The question is at which share of B replaced by C the lattice parameter b of TaZnB4 (Pmmm) reaches 3.3537 Å, within 0.0050 Å. We answer it with PET-MAD-S 1.6 calculations in UPET. The runs can only be carried out at the following settings: 0, 3.12, 6.25 and 12.5 %.

We begin with 12.5 %, which yields 3.4461 Å. The first run used a setting at one end of the available range, and its result came out too high. Only settings on one side are left to try, so the next run uses 6.25 %. It gives 3.4195 Å. The direction was right, but the step was too short. The next run is at 3.12 %, further on. It gives 3.3725 Å. The last change helped but did not go far enough. Going on to 0 % gives 3.3505 Å. That is close enough to the target, and no further run is needed. For reference, interpolation between the runs gives about 0.45 % for exactly 3.3537 Å.